## Selection of a crystal from crystals of three elements for a set elastic constant C44

Among 11 crystals of three elements, a crystal with an elastic constant C44 of 17.27 GPa, to within 2.00 GPa, was sought. Candidates were calculated one after another with PET-OMAD-S, using UPET.

The table below gives the volume per atom of every candidate, as known from previous calculations.

```
candidate  structure  volume per atom (Å³)
Sc2ZnS4       spinel                20.073
ZnSiO3           R-3                 9.009
LiAlS2           R3m                19.415
TiV4Mo         F-43m                13.994
YSc5N6         P-3m1                11.649
Ag3AsS4        I-42m                21.873
Ga2TeS          R-3m                20.960
Mg2FeH6        Fm-3m                 7.066
Mg5SeS4          R3m                23.225
GaAgO2      P6_3/mmc                11.930
Zr3TiH8       I4/mmm                 8.478
```

In earlier results for crystals of three elements, crystals whose volume per atom was larger mostly had a lower elastic constant C44. Candidates were chosen with this in mind.

The first candidate was Mg5SeS4, whose elastic constant C44 came out as 13.59 GPa.

The value lay below the target, so the search moved to a smaller volume per atom. For Ag3AsS4, with 21.873 Å³, the calculation gave 18.37 GPa.

The crystal was therefore the one sought, and the search concluded.